Calculations with PBE, performed in the unnamed plane-wave code, are used to determine the share of In replaced by Ga at which In3AsP2 (P4mm) attains a density of 5.84 g/cm³, to within 0.03 g/cm³. The set of settings at which calculations were possible is limited to 0, 33.3, 66.7 and 100 %.

A first run is made at 33.3 %, giving 5.54 g/cm³.

Being too low, the first value calls for a second run, since the appropriate direction cannot be inferred from one result. At 0 %, the value is 5.82 g/cm³.

The result is therefore within the tolerance, and the search concludes.